Matching a required minimum optical phonon frequency within a set of crystals that contain arsenic

Among 12 crystals that contain arsenic, one is sought whose minimum optical phonon frequency equals 48.3 cm⁻¹ within 3.0 cm⁻¹. The candidates are calculated one after the other with MACE-MPA-0 in MACE.

The values of bulk modulus from earlier calculations are collected in the following table.

```
candidate,bulk modulus (GPa)
LiZnFe2As2 (P4mm),91.00
AlGa4As4P (I-4m2),72.36
Cr2AsP (Pmn2_1),129.35
AlGa2SbAs2 (Pm),57.71
Al2Ga3As4N (R3m),72.62
Al2GaBAs4 (Pmm2),75.61
TaNbAs4 (Cm),143.62
Al4GaAs3P2 (I-4m2),85.83
MgAgAsS3 (Cc),34.81
GaIn5As3N3 (Cm),74.46
Al6GaBiAs6 (R3m),71.01
Ti2InFe4As (R-3m),154.74
```

Since earlier results for crystals that contain arsenic show that a higher bulk modulus mostly accompanies a higher minimum optical phonon frequency, this relation serves as a guide in choosing among the candidates.

1. Starting with Al4GaAs3P2, the calculated minimum optical phonon frequency is 74.8 cm⁻¹.
2. The value is too high. Taking AlGa2SbAs2 next, whose bulk modulus is 57.71 GPa and thus lower, gives 47.5 cm⁻¹.

This crystal therefore satisfies the condition, and the search ends after two runs.